### Search over pressure for a chosen mean nearest-neighbour distance of KNaTa2S6 (P4/mmm)

At which pressure does the mean nearest-neighbour distance of KNaTa2S6 (P4/mmm) reach 2.542 Å, within 0.006 Å? I answer this with PBEsol calculations in the unnamed code. In this workflow I am limited to the settings 0, 2, 4 and 8 GPa.

At 0 GPa, the first calculation yields 2.593 Å. The value so far is too high. Since pressure usually brings the atoms closer together, I moved to 2 GPa, which gave 2.574 Å. A linear estimate from the last two runs puts the target near 5.4 GPa, so I run at 4 GPa, the closest setting available. It gives 2.558 Å. Moving the same way again, I run at 8 GPa, since the last step did not go far enough. The result is 2.528 Å. Neither 4 GPa nor 8 GPa is close enough, although the target of 2.542 Å lies between their results and no setting sits between them. The better of the two is 8 GPa at 2.528 Å. Drawing a straight line between the two results, I estimate about 6.1 GPa.